The question addressed here is what biaxial strain in the (001) plane gives CaMnFeP2 (I-4m2) a volume per atom of 14.47 Å³, allowing a deviation of 0.03 Å³. It is answered by calculations with PBEsol in VASP 6.6.1. The available settings are limited to -2, -1, 0, +1 and +2 %.

The search begins at 0 %, where the result is 14.15 Å³.

So far the value is too low. It is known that stretching a crystal usually gives it more volume. The search therefore continues with +2 %, and the result is 14.48 Å³.

This value meets the target within the tolerance, and the search is therefore complete.

An interpolation between the runs places the exact target of 14.47 Å³ near +1.94 %.